### Finding the pressure that gives SiGe (zinc blende) a chosen bulk modulus

At what pressure does the bulk modulus of SiGe (zinc blende) come to 103.99 GPa, give or take 1.00 GPa? This search answers the question with r2SCAN calculations run in VASP. Runs are available at 0, 1.5, 3, 4.5 and 6 GPa and at no other settings.

A first calculation at 1.5 GPa returns 91.56 GPa. The result is lower than wanted. Which way to move is not yet known from one run, so the next calculation is at 4.5 GPa. It gives 103.47 GPa. That meets the target: at 4.5 GPa the result is 103.47 GPa, found after two runs.